Which of 13 crystals that contain hydrogen reaches a density of 3.85 g/cm³, within 0.20 g/cm³? We answer this with PBEsol in the unnamed code, calculating one candidate at a time.

Below, we list the mean atomic mass that is already known for each candidate.

```
candidate           mean atomic mass (u)
TaHO3 (R-3c)                       45.99
CaH2 (fluorite)                    14.03
LiTaP3HO10 (C2)                    27.61
Ca2AsH3O6 (P-62m)                  21.17
KLaZnH6 (P3m1)                     27.72
SrCaH4 (Pmn2_1)                    21.96
MgPb2H6 (I4/mmm)                   49.42
CdSnPbH2 (P3m1)                    88.07
Cs2LiGaH5F (Cm)                    36.65
Sr2CaGa3Sn3H3 (R3)                 65.30
ZrH2 (I4/mmm)                      31.08
Cs2LiGaHF5 (Cm)                    43.85
LaH (NiAs type)                    69.96
```

In earlier results, crystals that contain hydrogen whose mean atomic mass is higher mostly show a density that is higher. The choice of candidates relies on this. We start with Ca2AsH3O6, whose density comes out as 3.30 g/cm³. Since the value is too low, we move to a higher mean atomic mass and calculate LiTaP3HO10 (27.61 u), which yields 3.29 g/cm³. Contrary to the rule of thumb, LiTaP3HO10 moves the result away from the target, so the mean atomic mass does not tell the whole story. To raise the value, the next candidate is Cs2LiGaH5F, with a higher mean atomic mass of 36.65 u. It gives 3.78 g/cm³. The result falls within the tolerance of the target, so this crystal is the one sought, found after three runs.